### Selection of a crystal with a chosen electron affinity from films with (010) faces

The search concerns 12 films with (010) faces. The aim is to find one with an electron affinity of 4.78 eV ± 0.10 eV, calculating the candidates one at a time with PBEsol in GPAW 26.7.0.

For each candidate, the band gap is already available from previous calculations.

| candidate | crystal structure | film | band gap (eV) |
|---|---|---|---|
| NaHO(010) | P2_1/m | 10.1 Å | 2.7 |
| Na2CdSnSe4(010) | C2/m | 6.0 Å | 0.7 |
| Rb4PdPtC4(010) | C2/m | 10.7 Å | 1.1 |
| SrSO3(010) | P2_1/m | 10.5 Å | 3.9 |
| BaSnS2(010) | P2_1/c | 12.1 Å | 1.7 |
| GaAlAs2(010) | Cm | 10.1 Å | 0.7 |
| Ge3Te2S(010) | Cm | 4.0 Å | 0.7 |
| AlB3As2P2(010) | Cm | 8.5 Å | 0.4 |
| BaGa2As2(010) | P2_1/c | 9.9 Å | 0.7 |
| SiGe(010) | Ama2 | 5.5 Å, H-capped | 1.8 |
| Al4As3P(010) | Cm | 4.0 Å | 2.0 |
| Ge3Sn(010) | P2_1/m | 4.1 Å, H-capped | 2.4 |

Earlier results for films with (010) faces show that those with a larger band gap mostly have a smaller electron affinity. This guides the choice.

For the first candidate, Rb4PdPtC4(010), the calculated electron affinity is 1.21 eV. A value below the target calls for a smaller band gap. The choice is AlB3As2P2(010), whose band gap is 0.4 eV, and its result is 4.81 eV. The target was 4.78 eV. This crystal meets it within the tolerance, so the search stops here.